# Searching crystals of space group C2/m for a given minimum direct gap

Using PBEsol in VASP 6.6.1, I calculate the minimum direct gap of one candidate at a time until one of 12 crystals of space group C2/m reaches 2.95 eV, within 0.20 eV.

For each candidate, the mean nearest-neighbour distance is known from earlier calculations and is given here.

| candidate | mean nearest-neighbour distance (Å) |
|---|---|
| Bi4NClO4 | 2.297 |
| ZrGe3O8 | 1.914 |
| Y2InCu3O6 | 1.919 |
| BaGeP2O8 | 1.668 |
| Mg4SiSnO8 | 1.900 |
| Sc4GeO8 | 1.969 |
| K2MgHfO4 | 2.241 |
| Pb5Te4S | 3.139 |
| ScAlO3 | 1.829 |
| Rb2GeSe3 | 2.697 |
| Y2ScInN4 | 2.331 |
| LiAgF2 | 2.017 |

Earlier results on crystals of space group C2/m link a larger mean nearest-neighbour distance to a smaller minimum direct gap in most cases, and I rely on that when picking candidates.

First I calculate Y2ScInN4, which gives 1.37 eV. Since the value is too low, I choose a crystal with a smaller mean nearest-neighbour distance, namely ScAlO3 at 1.829 Å. Its result is 4.38 eV. A linear estimate based on the last two results points to a mean nearest-neighbour distance of about 2.067 Å. With 2.017 Å, LiAgF2 is the closest candidate left. It gives 3.10 eV. With this crystal I have found the one with 2.95 eV, after three runs in all.